Calculations with PET-OMAD-S in UPET 0.3.1 determine the shear modulus of 11 crystals that contain hafnium, one at a time, until one comes to 141 GPa, within 5 GPa. Below is the mean nearest-neighbour distance of each candidate, taken from earlier calculations.

| candidate | structure | mean nearest-neighbour distance (Å) |
|---|---|---|
| HfAlPd2 | Heusler | 2.751 |
| Hf3CN2 | P6_322 | 2.270 |
| Hf4AlC3 | P6_3/mmc | 2.340 |
| Hf4CN3 | C2/m | 2.247 |
| HfGe5N8 | Pm | 1.849 |
| HfAlIrRu | F-43m | 2.694 |
| Hf4Si3Ge | P2/m | 2.698 |
| Hf2TiB6 | R-3m | 1.994 |
| Zr2Hf5C7 | I4/mmm | 2.305 |
| HfNbN2 | P-6m2 | 2.211 |
| Zr2Hf2CN3 | I4/mmm | 2.264 |

The choice among crystals that contain hafnium is guided by earlier results. Within crystals that contain hafnium, a larger mean nearest-neighbour distance mostly comes with a lower shear modulus.

A first calculation for HfAlIrRu yields 114 GPa. Since the value is below the target, Hf4AlC3 is chosen for its smaller mean nearest-neighbour distance of 2.340 Å. Its result is 111 GPa. With Hf4AlC3, the result moves the wrong way despite the rule of thumb, so the mean nearest-neighbour distance does not explain everything. The search proceeds. Since the value is below the target, HfNbN2 is chosen for its smaller mean nearest-neighbour distance of 2.211 Å. Its result is 138 GPa. The search ends with this crystal, which meets the target of 141 GPa after three runs.